Target ionisation energy within films that contain phosphorus: candidate search

From 11 films that contain phosphorus, a crystal with an ionisation energy of 7.51 eV, within 0.03 eV, is to be found. Candidates are calculated singly with LDA in CP2K.

Values of band gap already calculated for the candidates are collected in the following table.

| candidate | crystal structure | film | band gap (eV) |
|---|---|---|---|
| Ga2SbP(11-20) | P3m1 | 4.1 Å | 1.5 |
| Al2GaAs2P(010) | Imm2 | 11.9 Å | 1.0 |
| AlP(10-10) | wurtzite | 6.7 Å | 1.8 |
| Ga2AsP(11-20) | P3m1 | 7.8 Å | 1.5 |
| Al5SbAs2P2(010) | Imm2 | 4.0 Å | 1.3 |
| BiPO4(001) | Cmcm | 10.8 Å | 3.6 |
| B6P(0001) | R-3m | 7.9 Å | 1.1 |
| Zn7Al7As2P5S7(11-20) | – | 13 Å, As at the surface | 1.7 |
| GaInSbP(11-20) | P3m1 | 6.3 Å | 0.2 |
| Zn7Al7P5S7N2(11-20) | – | 13 Å, N at the surface | 1.6 |
| Zn7Al7Sb2P5S7(11-20) | – | 13 Å, Sb at the surface | 1.5 |

Earlier results for films that contain phosphorus show that those with a larger band gap mostly have a higher ionisation energy. This is used to guide the choice of candidates.

For GaInSbP(11-20), the first candidate, the ionisation energy comes out as 5.05 eV. This is too low, so a crystal with a larger band gap is taken next: BiPO4(001), with 3.6 eV. It gives 7.51 eV. The search among the crystals ends here, since this one fulfils the condition.